### Setting the volume per atom of ZnS (wurtzite) by variation of biaxial strain in the (0001) plane

For ZnS (wurtzite), the biaxial strain in the (0001) plane is varied until the volume per atom comes to 19.76 Å³ within 0.02 Å³. Method: Stillinger-Weber, program: LAMMPS 22 Jul 2025. Only the settings -3, -2, -1 and 0 % are available for calculation.

Starting at -2 %, a value of 19.44 Å³ is found. The value so far is too low. Since stretching a crystal usually gives it more volume, the next setting was taken on the side this indicates: -1 %, which gave 19.58 Å³. A straight line through the last two runs reaches the target at about +0.3 %. The nearest available setting, 0 %, gives 19.75 Å³. This meets the target of 19.76 Å³ within the tolerance. No further runs were made.